Ga2Se3 (P6_122): steering its band gap with the thickness of a film with (0001) faces

We look for the thickness of a film with (0001) faces that gives Ga2Se3 (P6_122) a band gap of 0.903 eV, within 0.030 eV, using PBEsol calculations in CP2K. The available runs cover 6.4, 9.6, 12.8 and 16 Å and nothing in between.

A first run at 6.4 Å returns 1.655 eV. An extreme setting was tried first, and the result was too high. The settings on the far side of it do not exist, so the search turns to 12.8 Å. This run gives 0.980 eV.

The result is closer, but not yet at the target, so we continue to 16 Å and get 0.898 eV. The value meets the target of 0.903 eV within the tolerance. The search is complete after three runs.